### A wanted substitution energy sought among cadmium-doped crystals that contain platinum

The search concerns 10 cadmium-doped crystals that contain platinum, of which one with a substitution energy of 0.56 eV (within 0.05 eV) is wanted. Each substitution energy is calculated separately with PET-MAD-S 1.6 in UPET 0.3.1. Values of the change in volume per atom, obtained in earlier calculations, are given for each candidate in the following table.

```
candidate,crystal structure,defect,change in volume (%)
InHgPt,P3m1,"Cd-doped, cell of 36 atoms",-0.05
AlGa7Pt4,P-43m,"Cd-doped, cell of 48 atoms",0.79
AlPt3,Cu3Au type,"Cd-doped, cell of 32 atoms",1.06
Al6Ni2CuPt,P3m1,"Cd-doped, cell of 30 atoms",1.68
Al4CuPt3,R3,"Cd-doped, cell of 32 atoms",1.94
PtN2,Pa-3,"Cd-doped, cell of 48 atoms",1.44
InPt5P,P4/mmm,"Cd-doped, cell of 28 atoms",-0.05
Ag3Pt,Cu3Au type,"Cd-doped, cell of 32 atoms",0.21
TiAl6Pt2,I4/mmm,"Cd-doped, cell of 36 atoms",0.96
In2Pt,antifluorite,"Cd-doped, cell of 24 atoms",-0.04
```

The choice is guided by earlier results for cadmium-doped crystals that contain platinum, in which those with a larger change in volume per atom mostly have a higher substitution energy.

A substitution energy of 0.40 eV is obtained for the first candidate, Cd-doped In2Pt. Too low a value is obtained, so the search moves to a larger change in volume per atom. For Cd-doped Ag3Pt, with 0.21 %, the result is -0.77 eV. With Cd-doped Ag3Pt, the search moves away from the target despite the rule of thumb, indicating that the change in volume per atom is not all that counts. Further candidates are considered. As the value is too low, Cd-doped PtN2 is calculated next, its change in volume per atom being larger at 1.44 %. The result is 1.75 eV. The last two results, joined by a straight line, suggest a change in volume per atom of about 0.86 %. Among those left, Cd-doped AlGa7Pt4 (0.79 %) is closest, and it gives 0.57 eV. This crystal matches the target of 0.56 eV, and the search is stopped.